## Worked exercise: searching crystals of space group Cm that contain phosphorus for a given formation energy

The task is to find, among 9 crystals of space group Cm that contain phosphorus, one whose formation energy is −0.274 eV/atom to within 0.009 eV/atom. Each candidate is calculated in turn with PBEsol in VASP 6.6.1. Earlier calculations give the volume per atom of each candidate, listed in the table below.

```
candidate      volume per atom (Å³)
Al2InSbP2                      24.6
Al2InBiP2                      25.3
BaMoAsPO8                      14.6
Ga5InAs3P3                     22.2
Ga3InSb2AsP                    26.2
Al2In4Sb2AsP3                  26.7
Al4In2As3P3                    23.2
In2AsP                         26.8
Al2InAsP2                      22.8
```

We can be guided by a trend seen before in crystals of space group Cm that contain phosphorus: those with a larger volume per atom mostly have a higher formation energy.

Starting with BaMoAsPO8, we find a formation energy of −2.126 eV/atom. Since the value is too low, we look for a larger volume per atom. Al2InBiP2, at 25.3 Å³, gives −0.213 eV/atom. A straight line through the last two results puts the target at a volume per atom of about 25.0 Å³. Of the remaining crystals, Al2InSbP2 comes nearest (24.6 Å³), and it gives −0.296 eV/atom. At this point the search stops without a match. From the results so far and the rule that guided the search, the crystal we want should have a volume per atom between 24.6 Å³ and 25.3 Å³, yet none of the untried candidates falls in that range. The closest result came from Al2InSbP2, with −0.296 eV/atom.